**Transverse speed of sound of Pd (fcc) as a function of share of Pd replaced by Rh**

The aim is to establish the share of Pd replaced by Rh for which the transverse speed of sound of Pd (fcc) lies within 0.08 km/s of 2.53 km/s. To this end, runs at several settings were made with PBEsol in Quantum ESPRESSO. Calculations can be performed only at the following settings: 0, 25, 50, 75 and 100 %.

The first run, at 50 %, gives 2.89 km/s. Being too high, this value calls for a second run, since the direction of change cannot be inferred from one result. At 75 % the value is 3.21 km/s. Drawing a straight line through the two most recent results, one expects the target at roughly 22 %. At 25 %, the nearest setting to this, the value is 2.54 km/s. It agrees with the target of 2.53 km/s within the tolerance, which concludes the search.

A complete list of the runs, arranged in the order in which they were made, is given below.

```
share replaced (%)  transverse speed of sound (km/s)
50                                              2.89
75                                              3.21
25                                              2.54
```